For LuScAl2O6 (Pmma), the question is which pressure gives a density of 6.24 g/cm³, to within 0.01 g/cm³. It is answered with PBE calculations in VASP 6.6.1. Runs can be performed only at 0, 2, 4 and 6 GPa.

First run: 6.37 g/cm³ at 6 GPa. The value so far is too high. Since pressure raises the density, the next setting is 4 GPa, which gives 6.30 g/cm³.

From the last two runs, a linear estimate places the target at roughly 2.3 GPa. The run at 2 GPa, the nearest setting, yields 6.24 g/cm³. The result is close enough to the target, and no further runs are needed.